Finding the biaxial strain in the (0001) plane at which TiNbAlC (P-3m1) reaches a given volume per atom

To find the biaxial strain in the (0001) plane that gives TiNbAlC (P-3m1) a volume per atom of 14.48 Å³ within 0.03 Å³, I ran PET-MAD-S 1.6 calculations in UPET 0.3.1. The setup allows runs at -1.5, -0.75, 0, +0.75 and +1.5 % and at no other settings.

The first run, at -1.5 %, gives 13.93 Å³.
The value so far is too low. Since stretching a crystal usually gives it more volume, the next run was 0 %, which gave 14.23 Å³.
The last two runs give a linear estimate of about +1.25 %. The next run is at +1.5 %, the nearest setting, and gives 14.50 Å³.
This meets the target of 14.48 Å³ within the tolerance, and the search stops after three runs.